This section finds the biaxial strain in the (0001) plane that gives In4Se3S (P3m1) a minimum direct gap of 0.94 eV. The tolerance is 0.03 eV. HSE06@PBE calculations in GPAW are used. The geometries used here come from a prior PBE+D3(BJ) relaxation. Calculations can be done at -1.5, -0.75, 0, +0.75 and +1.5 % only.

The search begins at 0 %, which gives 1.11 eV. The value is too high, and the direction is not yet known. A run at −1.5 % gives 1.40 eV. Drawing a straight line through the last two results gives about +0.88 %. At +0.75 %, the nearest setting, the result is 0.96 eV. The result meets the target of 0.94 eV within the tolerance. The search ends after three runs.